Question: which of 8 films with (10-10) faces has a surface energy of 0.885 J/m², within 0.040 J/m²? The surface energy is calculated for one candidate at a time with EAM in LAMMPS.

Mean nearest-neighbour distance of each candidate, from earlier calculations:

```
candidate	crystal structure	film	mean nearest-neighbour distance (Å)
Fe3Co3NiPd2(10-10)	P31m	11.5 Å	2.49
Ag2Pd7(10-10)	P-31m	8.3 Å	2.69
Al(10-10)	hcp	19.7 Å	2.81
Cu5W(10-10)	P6_322	11.6 Å	2.49
ZrTi2(10-10)	P6/mmm	8.1 Å	2.81
Ag(10-10)	hcp	12.3 Å	2.86
Fe2Ni(10-10)	P-3m1	7.0 Å	2.43
CoAg(10-10)	R-3m	5.5 Å	2.55
```

Among films with (10-10) faces, those with a larger mean nearest-neighbour distance have mostly had a lower surface energy in earlier results. The choice follows this trend. The first candidate, Cu5W(10-10), gives 2.046 J/m². Since the value is above the target, Ag(10-10) follows, with its larger mean nearest-neighbour distance of 2.86 Å. It gives 0.659 J/m². Since the value is below the target, Al(10-10) follows, with its smaller mean nearest-neighbour distance of 2.81 Å. It gives 0.899 J/m². The target was 0.885 J/m², and this crystal meets it. Search stopped after three runs.